Which of 9 crystals that contain indium has a shear modulus of 22 GPa, within 2 GPa? Candidates were calculated one at a time using MACE-MPA-0+D3(BJ) in MACE.

The table below records the mean nearest-neighbour distance of each candidate, as obtained in earlier calculations.

```
candidate,structure,mean nearest-neighbour distance (Å)
AlInS3,R32,2.4409
AlGaIn2Te4,P3m1,2.6948
GaInAsN,Cm,2.1384
Y2GaInS6,P-6m2,2.5136
AlIn2Se3,P1,2.5140
Al2GaIn3N6,P3m1,1.9974
Al3InB2As4P2,C2,2.2700
ScIn3Cu4O8,C2/m,1.9266
InPO4,I4_1/amd,1.6643
```

Among crystals that contain indium, earlier data showed mean nearest-neighbour distance and shear modulus mostly moving in opposite directions: a larger mean nearest-neighbour distance usually meant a lower shear modulus. Candidates were picked accordingly. A first calculation for AlGaIn2Te4 returned 12 GPa. With the result too low, the search moved to a smaller mean nearest-neighbour distance: Y2GaInS6 (2.5136 Å), which gave 17 GPa. A linear estimate from the last two results placed the target near a mean nearest-neighbour distance of 2.3324 Å. The closest remaining candidate, Al3InB2As4P2 at 2.2700 Å, returned 35 GPa. A straight line through the last two results put the target at a mean nearest-neighbour distance of about 2.4459 Å. Of the remaining candidates, AlInS3 came nearest (2.4409 Å) and gave 32 GPa. The search was closed after four runs with no crystal found. The guiding rule and the results placed the required mean nearest-neighbour distance between 2.4409 Å and 2.5136 Å. No remaining candidate had a mean nearest-neighbour distance in that interval. The nearest value recorded was 17 GPa, for Y2GaInS6.